Calculations with LDA in GPAW search 11 crystals that contain germanium for a band gap of 1.589 eV, within 0.060 eV. One candidate is calculated at a time. The calculations used structures relaxed beforehand with r2SCAN. The mean atomic mass is already available for each candidate. It is shown in the table.

```
candidate	structure	mean atomic mass (u)
Si5Ge7	R3	54.1
HfGeO4	Cmmm	52.5
TiGe	P-3m1	60.2
Ge3SnO8	Immm	38.7
SiGe5P8	Pm	45.6
TiGe3O8	C2/m	32.8
TaWSi3Ge	Cm	86.9
GeSnO4	Pnc2	42.6
Hf3Cu4Ge2	P-62m	103.9
Si4Ge5Sn	I-4	59.4
SiGe4Sn8Pb3	P3m1	118.1
```

For crystals that contain germanium, earlier results link a higher mean atomic mass with a smaller band gap in most cases. The choice of the next candidate followed this rule. The first candidate is Si4Ge5Sn. Its band gap is 0.490 eV. This falls short of the target. TiGe3O8 is chosen next, since its mean atomic mass of 32.8 u is lower. The result is 1.594 eV. This crystal is therefore the one sought.